On the share of Si replaced by Sn at which Si3Ge3N8 (R-3m) attains a set volume per atom

The search concerns Si3Ge3N8 (R-3m): which share of Si replaced by Sn gives a volume per atom of 10.224 Å³, within 0.100 Å³? It is carried out with PBE in GPAW 26.7.0. The available settings are limited to 0, 33.3, 66.7 and 100 %.

The search begins at 100 %, which gives 11.896 Å³. The result from the first run, made at one end of the settings, is too high. The search is thus confined to one side, and 66.7 % follows. The value obtained is 11.014 Å³. A straight line through the last two runs reaches the target at about 37 %. The nearest available setting, 33.3 %, gives 10.178 Å³. This is close enough to the target. The search was completed in three runs.